# Screening crystals of three elements by density

The aim is to find which of 11 crystals of three elements has a density of 8.66 g/cm³ to within 0.20 g/cm³. Candidates are taken one at a time and calculated with PBE+D3(BJ) in VASP. We start from the known mean atomic mass of each candidate, listed here.

```
candidate  structure  mean atomic mass (u)
TaTeS          P-6m2                   114
SiGeN2           R3m                    32
Ir2TeSe3        P3m1                   125
NiPtTe4         C2/m                   127
TaSnS4          P2/m                    71
CoSnH3          Cmcm                    36
GaSbCl         P-3m1                    76
MoAsI           Pnma                    99
RhAsI           P3m1                   102
Ga3InSb4        P3m1                   101
ZrRe2O8        P-3m1                    54
```

For crystals of three elements, earlier calculations show that the density is mostly higher where the mean atomic mass is higher. We made use of this trend when choosing candidates.

Our first candidate, Ga3InSb4, gives a density of 5.54 g/cm³.

The last result falls short, so we go to NiPtTe4, where the mean atomic mass is higher (127 u). The calculation gives 9.19 g/cm³.

A straight-line estimate through the latest two results gives a mean atomic mass of about 123 u. Of the candidates not yet calculated, Ir2TeSe3 lies nearest, at 125 u, and yields 9.84 g/cm³.

With Ir2TeSe3 the value went the wrong way, contrary to the rule of thumb. This shows that the mean atomic mass alone does not decide the result, and the search goes on. To bring the value down, we take RhAsI, which has a lower mean atomic mass (102 u). This gives 7.69 g/cm³.

The next candidate is chosen with a straight line through the last two results, which meets the target at a mean atomic mass of about 112 u. This is closest to TaTeS (114 u), which gives 8.77 g/cm³.

With 8.77 g/cm³, TaTeS is within tolerance, so it is the answer. In total we needed five runs.